Which biaxial strain in the (001) plane gives GaIn3N4 (Pm) the wanted mean nearest-neighbour distance

The task was to set the biaxial strain in the (001) plane so that GaIn3N4 (Pm) had a mean nearest-neighbour distance of 2.058 Å, within 0.001 Å. Calculations with PBEsol+D3(BJ) in SIESTA answered it. We could run the calculations at -2, -1, 0, +1 and +2 % and at no other settings.

First we tried 0 %. That gave 2.050 Å.
Stretching a crystal usually moves its atoms apart. The value so far was too low, so this fixed the side to search. We ran +1 % and obtained 2.058 Å.
This lay within the tolerance of the target, so we stopped.